# Search over share of In replaced by Sc for a target band gap of MgAlInO4 (R3m)

For MgAlInO4 (R3m), the question was at which share of In replaced by Sc its band gap would equal 4.0 eV, within 0.1 eV. It was answered with LAK calculations run in VASP. All crystal structures came from an earlier relaxation with r2SCAN. No runs were possible at settings other than 0, 33.3, 66.7 and 100 %.

The search began at 0 %, which gave 3.6 eV.

Because the first run had already used an extreme setting and its value was too low, the search could only move in one direction. The next run used 33.3 %, which gave 4.0 eV. This met the target within the tolerance. In all, two runs were made.